### Searching crystals that contain cobalt for a wanted formation energy

Among 14 crystals that contain cobalt, the one with a formation energy of -0.5743 eV/atom is to be found, to within 0.0200 eV/atom. The candidates are calculated one at a time in VASP with r2SCAN.

The mean nearest-neighbour distance of each candidate is known from earlier calculations and is listed in the following table.

| candidate | mean nearest-neighbour distance (Å) |
|---|---|
| InCoAgAu (F-43m) | 2.807 |
| Ti3Co3SiGe2 (P-6) | 2.405 |
| Co2NiCuO4 (P2/m) | 1.845 |
| CoPdBiAs (Pmm2) | 2.524 |
| Co2PtSi6 (P-3m1) | 2.287 |
| Co4Se5S3 (R3) | 2.332 |
| CoPdSi4 (P4/mmm) | 2.338 |
| CoNi5Pd2Si8 (Pm) | 2.282 |
| MnAlCo2 (P4/mmm) | 2.443 |
| MnFe2CoNi6Pd6 (I4mm) | 2.534 |
| AlGaFe2Co4 (P4/nmm) | 2.450 |
| YCo3 (R-3m) | 2.501 |
| Co2NiS4 (spinel) | 2.181 |
| CoNi4Pt2RuSi8 (Cm) | 2.316 |

From earlier results it is known that, for crystals that contain cobalt, the formation energy is mostly higher when the mean nearest-neighbour distance is larger. This rule, which is limited to crystals that contain cobalt, is followed here.

1. The calculation is first made for Co4Se5S3, giving -0.2912 eV/atom.
2. The value is too high. The next candidate is therefore Co2NiS4, whose mean nearest-neighbour distance of 2.181 Å is smaller, and -0.5618 eV/atom is found for it.

With this crystal the target is reached, so no further candidates need to be calculated.